The task: find, among 11 crystals of space group I4mm, a crystal whose maximum zone-centre phonon frequency without LO shift comes within 20 cm⁻¹ of 1015 cm⁻¹. UPET 0.3.1 computes one candidate after the other with PET-MAD-S 1.6. The mean atomic mass of every candidate is already known, as the table below lists.

| candidate | mean atomic mass (u) |
|---|---|
| HfWSe5 | 108.17 |
| VSiGe | 50.55 |
| Pb5TeSe2S2 | 138.57 |
| La4BiSb | 147.73 |
| TaVO5 | 44.56 |
| Sc3AlInN5 | 34.67 |
| InCu2Au2Sn | 125.76 |
| MgSn4Te4Se | 108.85 |
| SrAgSi3 | 55.95 |
| SnPb4SeS4 | 115.47 |
| LaIrPb3 | 190.55 |

Earlier results for crystals of space group I4mm show that those with a higher mean atomic mass mostly have a lower maximum zone-centre phonon frequency without LO shift. This trend guides the choice of candidates.

For HfWSe5, the first candidate, the calculation returns 313 cm⁻¹.

Too low. We turn to TaVO5, whose mean atomic mass is lower at 44.56 u, and obtain 1011 cm⁻¹.

This crystal fits the target, and the search finishes after two runs.